For GaP (zinc blende), we look for the uniaxial strain along z that gives a pressure of -0.49 GPa within 0.10 GPa. Each run is a calculation with r2SCAN in the unnamed code. The setup permits calculations at +0.5, +1, +1.5, +2, +2.5 and +3 %, and no other values can be chosen.

A first calculation is made at +3 %. The result is -2.44 GPa. The value obtained so far is too low. Since stretching a crystal lowers the pressure in it, the next run uses +2 %, which gives -1.67 GPa. From the last two runs, a linear estimate gives about +0.47 %. The next run is made at +0.5 %, the setting closest to it, with the result -0.43 GPa. This result lies within the tolerance of the target, and the search ends here.